This search seeks the strain along [001] under uniaxial stress at which the volume per atom of Si2SnC (Fmm2) equals 18.73 Å³ within 0.01 Å³, computed with PBEsol in Quantum ESPRESSO. The accessible settings are restricted to -1, 0, +1 and +2 %.

A first calculation at 0 % yields 18.55 Å³. With the value too low, the next step follows from physics: stretching a crystal usually gives it more volume. Hence +2 %, giving 18.73 Å³. This satisfies the tolerance, and the search is complete after two runs.